The task is to set the biaxial strain in the (001) plane so that the volume per atom of V2WO8 (Cmm2) is 13.47 Å³, give or take 0.01 Å³. We use MACE-MPA-0 calculations in MACE. The runs are limited to -1, -0.5, 0, +0.5 and +1 %.

The first result, at 0 %, is 13.37 Å³. The result was too low, so the setting had to change. From physics, stretching a crystal usually gives it more volume. This points to +1 %, which gave 13.48 Å³.

So the target of 13.47 Å³ is met within the tolerance. It took two runs. If we interpolate between the runs, the value would be exactly 13.47 Å³ at about +0.909 %.